Setting the strain along [010] under uniaxial stress to obtain a target mean nearest-neighbour distance for Ba2GePbF12 (C2/m)

Our question concerns Ba2GePbF12 (C2/m): what strain along [010] under uniaxial stress brings its mean nearest-neighbour distance to 2.038 Å, give or take 0.001 Å? To find out, we run PBEsol calculations in VASP. Keep in mind that runs are available only at -4.5, -3, -1.5 and 0 %, so the answer has to be one of these values.

We begin with a run at -3 %, which gives 2.041 Å.

Since the value is too high and stretching a crystal usually moves its atoms apart, there is no need to test settings on the other side. The next run, at -4.5 %, produces 2.038 Å. The result is within the accepted tolerance, so we can stop.